## Matching a required formation energy among crystals of space group C2

Which of 10 crystals of space group C2 has a formation energy of -2.68 eV/atom, within 0.09 eV/atom? The formation energy is calculated with PBEsol in Quantum ESPRESSO 7.5, one candidate at a time. The mean atomic mass of each candidate is already known:

| candidate | mean atomic mass (u) |
|---|---|
| In4CuAuSn4 | 119.46 |
| In4NiAuSn4 | 118.98 |
| Na3LiAl4O8 | 19.49 |
| ZrHf2Si2GeN8 | 49.22 |
| Na4IrRuO6 | 40.10 |
| HfSi3Ge2N8 | 37.15 |
| TaNb3Ga4O16 | 41.44 |
| Si4GeSnO12 | 27.54 |
| ZrSi2Ge3N8 | 34.10 |
| Al2Cu2SeS3 | 44.53 |

The search is guided by a trend seen in earlier results for crystals of space group C2: where the mean atomic mass is higher, the formation energy is mostly higher as well.

The calculation for ZrHf2Si2GeN8 comes first and yields -1.20 eV/atom. Since the value lies above the target, Na3LiAl4O8 is chosen next for its lower mean atomic mass of 19.49 u. It yields -2.62 eV/atom. The result lies within the tolerance, so this crystal is the one sought. The search took two runs.